The task is to find the biaxial strain in the (0001) plane at which RbKAl2Ge2O8 (P3) has a volume per atom of 16.865 Å³, to within 0.040 Å³. The calculations use SevenNet-0 in SevenNet 0.13.0. The data set covers the settings 0, +1, +2 and +3 % and no others.

The first run, at +1 %, gives 16.612 Å³. Because stretching a crystal usually gives it more volume, a result that is too low tells us which side to search on. The next run uses +3 % and gives 17.155 Å³. The last two results, joined by a straight line, reach the target at about +1.9 %. Taking the nearest available setting, +2 %, gives 16.881 Å³. This meets the target within the tolerance, and the search stops after three runs.